For KF (rock salt), I look for the thickness of a film with (001) faces at which the minimum direct gap comes to 5.504 eV, within 0.010 eV, using PBE in FLEUR MaX-R8.1. For the structures, I rely on relaxations done with PBEsol before the present calculations. The available runs cover 5.3, 10.6, 16 and 21.3 Å, with nothing in between.

Starting at 21.3 Å, I get a value of 5.552 eV. The first run was made at an extreme of the available settings, and the value obtained was too high. Only the settings on one side therefore remain, and 10.6 Å is taken next. It gives 5.500 eV. This lies within the tolerance, so I stop the search.